The aim of this series of runs is to find the biaxial strain in the (0001) plane at which the density of InAu9Sn2 (P-6m2) reaches 14.697 g/cm³, within 0.030 g/cm³. Each run is a PBEsol calculation in GPAW. Calculations in this data set can be run only at -3, -1.5, 0, +1.5 and +3 %, and no intermediate settings are available.

The search begins at 0 %, where the result is 14.602 g/cm³. The result up to here was too low. Given that stretching a crystal usually lowers its density, the appropriate next setting was −1.5 %, and it gave 14.713 g/cm³. This meets the target of 14.697 g/cm³ within the tolerance, and the search stopped after two runs in total.